Among 13 crystals that contain caesium, we calculate the Debye temperature of one candidate at a time with PET-MAD-S 1.6 in UPET 0.3.1, looking for one within 4.00 K of 215.04 K. The mean atomic mass of every candidate is already known:

| candidate | mean atomic mass (u) |
|---|---|
| CsSrBrCl2 (P4mm) | 74.3 |
| CsGeI2Cl (P4/mmm) | 99.0 |
| Cs2Rb2PCl (R-3m) | 83.9 |
| Cs2SnPbCl6 (Fm-3m) | 80.4 |
| Cs3BrCl2 (Immm) | 91.6 |
| Cs3KSe6 (Cm) | 91.2 |
| CsRbF2 (P4/mmm) | 64.1 |
| Cs4PCl (P-6m2) | 99.7 |
| Cs2LiGaH4F2 (C2/m) | 38.5 |
| Cs2LiGaHF5 (Cm) | 43.8 |
| Cs2SiS4 (C2/m) | 60.3 |
| Cs2LaYZn2Te6 (C2/m) | 115.8 |
| Cs2GePbI6 (P4/m) | 130.7 |

Earlier results for crystals that contain caesium offer a useful guide: those with a higher mean atomic mass mostly have a lower Debye temperature.

The search begins with Cs3BrCl2, giving 125.69 K. That falls short of the target, which points to a lower mean atomic mass. The choice is Cs2LiGaH4F2, with a mean atomic mass of 38.5 u, and it comes out at 229.19 K. On a straight line through the last two results, the target falls at a mean atomic mass of about 45.8 u. So we try Cs2LiGaHF5, the closest one left at 43.8 u, and get 216.04 K. This crystal fits the target of 215.04 K, and the search ends here.